The task is to find which of 11 crystals that contain fluorine has an effective hole mass of 1.20 mₑ, within 0.05 mₑ. The effective hole mass is calculated for one candidate at a time, with r2SCAN in GPAW.

Earlier calculations give the band gap of each candidate. The table lists them.

```
candidate          structure  band gap (eV)
CsMgF3      cubic perovskite            8.0
CsHF2                 I4/mcm            7.3
BaClF                 P4/nmm            6.0
CsSnF3                   R3c            4.1
Tl2SiF6                Fm-3m            5.3
CsPbF3      cubic perovskite            3.1
ScAlTl2F8             I4/mmm            4.8
CsTlF3                 Fm-3m            2.6
CsPbF3                   R3c            3.9
Ca2AsF                 P-3m1            0.4
ZnCd2Br4F2              Pmmm            2.4
```

Among crystals that contain fluorine, a larger band gap mostly goes with a larger effective hole mass. Earlier results show this. The choice of candidate follows from it.

CsPbF3 (R3c) is calculated first. Its effective hole mass is 0.63 mₑ. That is too low. The next candidate has a larger band gap. It is BaClF, with a band gap of 6.0 eV. It gives 1.67 mₑ. The last two results define a straight line. It reaches the target at a band gap of roughly 5.1 eV. Tl2SiF6, at 5.3 eV, is the nearest remaining crystal. It yields 1.20 mₑ. This crystal is the one sought. The search ends.